**Finding the biaxial strain in the (0001) plane that gives Rb4TiPtF12 (P-3m1) a chosen mean nearest-neighbour distance**

The goal here is to find the biaxial strain in the (0001) plane at which Rb4TiPtF12 (P-3m1) has a mean nearest-neighbour distance of 2.133 Å, within 0.001 Å. We answer this with PBEsol, using GPAW. The set of allowed settings is limited to -2.4, -1.6, -0.8 and 0 %.

At 0 %, the first run gives a value of 2.145 Å. We know that stretching a crystal usually moves its atoms apart. With the current value too high, this points to −1.6 % as the next setting, which gives 2.137 Å.

Following a straight line through the last two points, the target should lie near −2.40 %. So the next run is at −2.4 %, the closest setting, and gives 2.132 Å. That is close enough to 2.133 Å, and no further runs are needed.